## Finding the biaxial strain in the (111) plane that gives VPt3 (Cu3Au type) a set volume per atom

We want the biaxial strain in the (111) plane at which the volume per atom of VPt3 (Cu3Au type) reaches 14.842 Å³, within 0.010 Å³. PET-OMat-S calculations in UPET answer this. We restrict the search to the settings we can compute, which are -1.5, -1, -0.5 and 0 %.

At 0 % the calculation gives 15.024 Å³. Our current result is too high. Because stretching a crystal usually gives it more volume, we choose −0.5 % next. That run gives 14.929 Å³. The linear estimate from the last two runs is about −0.96 %. The nearest setting we can use is −1 %. The result is 14.836 Å³. The result is within the tolerance, so no further run is needed.

The table below gives the runs in the sequence they were made.

| strain (%) | volume per atom (Å³) |
|---|---|
| 0 | 15.024 |
| −0.5 | 14.929 |
| −1 | 14.836 |